Calculations with PBEsol in Quantum ESPRESSO were run to find the biaxial strain in the (0001) plane that brought the in-plane stress of Zn3AlInO6 (R3m) to −2.087 GPa within 0.300 GPa. The calculations could be set up at -1, -0.5, +0.5 and +1 % and at no other settings.

At +1 %, the initial run yielded 2.700 GPa. It was known that more stretching needs more tensile stress. As the current value was too high, the search moved to +0.5 %, which gave 1.493 GPa.

A straight-line estimate through the last two results gave roughly −0.98 %. Rounded to the nearest available setting, −1 %, this yielded −2.621 GPa. The target lay between the results at −1 % and +0.5 %, so −0.5 % was run next. It gave −1.295 GPa. The search ended without a match. −1 % and −0.5 % were adjacent settings whose results bracketed −2.087 GPa, yet both fell outside the tolerance. −1 % came closest at −2.621 GPa, and a straight line between the two results reached the target at roughly −0.80 %.